The task is to find which of 12 crystals that contain bismuth has a bulk modulus of 83.04 GPa, within 5.00 GPa. The bulk modulus is calculated for one candidate at a time, with r2SCAN in the unnamed plane-wave code. The following table gives the formation energy of each candidate. The values come from earlier calculations.

| candidate | structure | formation energy (eV/atom) |
|---|---|---|
| MgSn2Bi2 | R-3m | 0.01 |
| GaIn2BiO6 | R3 | -1.67 |
| TaGaCd2Bi4 | Pmm2 | 0.36 |
| Al2BiAs | P-4m2 | -0.25 |
| AlGa3Bi3P | Pmm2 | -0.09 |
| YNiBi | half-Heusler | -0.77 |
| Sc2BiSbS4 | C2 | -1.40 |
| SrBiSbO6 | P312 | -1.78 |
| MgBiSbO6 | P4_2nm | -1.67 |
| Ba2SrCaLi4Bi4 | C2/m | -1.01 |
| La4Pt4Bi3Sb | P-43m | -1.20 |
| YBi | rock salt | -1.14 |

Among crystals that contain bismuth, a higher formation energy mostly goes with a lower bulk modulus. The search uses this to pick candidates. A first calculation for SrBiSbO6 yields a bulk modulus of 91.40 GPa. The value is above the target. The next candidate should have a higher formation energy. MgBiSbO6 has -1.67 eV/atom, and it gives 161.63 GPa. Contrary to the rule of thumb, MgBiSbO6 moved the result away from the target. Other factors besides the formation energy play a part. The search goes on from here. Since the value exceeds the target, the next candidate should have a higher formation energy. I chose Al2BiAs (-0.25 eV/atom) and obtained 57.82 GPa. A linear estimate from the last two results gives a formation energy of about -0.59 eV/atom. The closest remaining candidate is YNiBi, with -0.77 eV/atom. Its result is 87.70 GPa. This value is close enough to the target. No further crystal is checked.